## VC (rock salt): determination of the pressure that yields a target lattice parameter a

The target is a lattice parameter a of 4.1261 Å for VC (rock salt), with an accepted deviation of 0.0040 Å. The required pressure is found from a series of GFN1-xTB calculations in tblite. Runs are restricted to the settings 0, 3, 6 and 12 GPa.

Starting at 12 GPa, the first result is 4.0549 Å.

So far the result is too low. It is known that pressure usually shortens the lattice parameters. The search is therefore moved to 6 GPa, and 4.0886 Å is obtained.

A straight line through the last two runs reaches the target at about -0.7 GPa. The nearest available setting, 0 GPa, is used next and gives 4.1256 Å.

This result is accepted as within the tolerance, and the search is concluded.